### The biaxial strain in the (001) plane at which Hf2Pd (I4/mmm) reaches the wanted product of resistivity and mean free path

We looked for the biaxial strain in the (001) plane that brings the product of resistivity and mean free path of Hf2Pd (I4/mmm) to 12.17 ×10⁻¹⁶ Ω m², with a tolerance of 0.02 ×10⁻¹⁶ Ω m², using PBEsol in the unnamed code. Only the settings -1, -0.5, 0, +0.5 and +1 % were possible for the runs.

At +1 %, the result is 12.38 ×10⁻¹⁶ Ω m². The value from the first run, at the extreme setting, was too high. With only one direction left to go, we moved on to +0.5 %. This run gave 12.26 ×10⁻¹⁶ Ω m².

A linear estimate based on the last two runs gives about +0.13 %. We ran 0 %, as close to that as possible, and obtained 12.17 ×10⁻¹⁶ Ω m². That is within the tolerance, so the search stops here.